Picking out a crystal of wanted formation energy from crystals with the spinel structure

Target: a formation energy of -2.086 eV/atom, within 0.070 eV/atom, from a pool of 14 crystals with the spinel structure. Each run covers one candidate, using r2SCAN in the unnamed code.

From earlier calculations, the volume per atom of every candidate is already known:

```
candidate  volume per atom (Å³)
Co2NiS4                  14.362
Ti2CuS4                  17.729
MgCo2O4                   9.425
MgIn2S4                  22.503
AlNi2O4                   9.460
ZnGa2O4                  10.315
LiMn2O4                   9.372
MgIn2O4                  12.779
In2NiO4                  12.622
Co2NiSe4                 16.937
Na2WO4                   13.407
AlCo2O4                   9.751
ZnAl2O4                   9.415
In2HgS4                  23.396
```

Among crystals with the spinel structure, a larger volume per atom has mostly gone with a higher formation energy in earlier results, and the search uses this as a guide.

For Co2NiSe4, the first candidate, the result is -0.373 eV/atom. Too high. Moving to a smaller volume per atom, we try LiMn2O4 (9.372 Å³) and get -2.132 eV/atom. That matches the target of -2.086 eV/atom, and the search among crystals stops here.